Among 8 crystals that contain yttrium, which one has a mean nearest-neighbour distance of 2.0060 Å, to within 0.0200 Å? Candidates are calculated one after the other with PBE in VASP. Each candidate is listed below together with its mean atomic mass, which is already known.

```
candidate,structure,mean atomic mass (u)
Y2MnNiO6,P-6m2,38.7
YSc4AlInN7,Imm2,36.3
Y3Pd4,R-3,98.9
YOs2Si2,I4/mmm,105.1
Y3Si6N11,P4bm,29.5
Y2ScInN4,Pmmm,49.2
YInN2,P-4m2,57.9
Ce2LuYO6,Pm,64.0
```

Previous calculations on crystals that contain yttrium show a tendency for the mean nearest-neighbour distance to be larger when the mean atomic mass is higher. This tendency informs the choice of the next candidate. The first calculation is carried out for Y2ScInN4 and yields a mean nearest-neighbour distance of 2.3555 Å. Since the result exceeds the target, the next candidate should have a lower mean atomic mass. YSc4AlInN7, at 36.3 u, is selected and yields 2.2244 Å. As the result is too high, a candidate with a lower mean atomic mass is taken next. For Y3Si6N11 (29.5 u), the calculation gives 1.8216 Å. The search ends without a match. Based on the results so far and the rule that guided the search, the wanted crystal should have a mean atomic mass between 29.5 u and 36.3 u, but none of the remaining candidates falls in that interval. After three runs, the closest result was that of Y3Si6N11, at 1.8216 Å.